**Screening crystals that contain zinc by formation energy**

The target is a formation energy of -1.4655 eV/atom, with a tolerance of 0.0500 eV/atom, among 10 crystals that contain zinc. Each candidate is calculated separately with LDA in SIESTA. The table lists the mean nearest-neighbour distance for each candidate, as obtained in earlier calculations.

| candidate | structure | mean nearest-neighbour distance (Å) |
|---|---|---|
| Zn3CdTe2S2 | P3m1 | 2.444 |
| ZnSnO2 | P2_1/m | 2.025 |
| ZnInAsTe | R3m | 2.521 |
| Sc2ZnSnN4 | Pm | 2.041 |
| ZnGeN2 | R3m | 1.869 |
| ZnAu | CsCl type | 2.685 |
| Zn2SnSe3 | Immm | 2.657 |
| Mg3ZnO4 | P-6m2 | 1.994 |
| LiZn | P4/mmm | 2.551 |
| ZnInSbTe | R3m | 2.663 |

The choice follows a trend seen in earlier results for crystals that contain zinc: those with a larger mean nearest-neighbour distance mostly have a higher formation energy as well.

The first candidate is LiZn, with a formation energy of -0.1098 eV/atom. The last result lies above the target. Going to a smaller mean nearest-neighbour distance, the choice is ZnSnO2 with 2.025 Å, giving -1.4666 eV/atom. This is close enough to -1.4655 eV/atom, and the search ends here after two runs.